Calculations with LDA in SIESTA 5.4.2 were used to find the share of I replaced by Cl giving CuI (zinc blende) a mean nearest-neighbour distance of 2.403 Å, within 0.010 Å. Runs were possible only at the following settings: 0, 25, 50, 75 and 100 %.

The run at 75 % came first and gave 2.321 Å. The value was too low. With only one run, the direction was unknown, so a second run followed at 100 %, giving 2.275 Å. A straight line through the last two runs reached the target at about 30 %. The nearest setting available, 25 %, gave 2.408 Å. That met the target of 2.403 Å within the tolerance, so the search stopped.

A record of all runs, in the order in which they were performed, is given below.

```
share replaced (%)  mean nearest-neighbour distance (Å)
75                                                2.321
100                                               2.275
25                                                2.408
```